The question is at which shear strain between [100] and [001] the mean nearest-neighbour distance of Fe5Co6Pt (Pmmm) reaches 2.413 Å, within 0.002 Å. Calculations with EAM in LAMMPS are used to answer it. No settings other than 0, +1.8, +3.6 and +5.4 % could be computed in this series.

Starting at 0 %, the calculation yielded 2.440 Å.

Because the first run was made at the extreme setting and its result was too high, the search can proceed in one direction only. The run at +3.6 % followed and gave 2.413 Å.

The target is thus met within the tolerance, and the search concludes.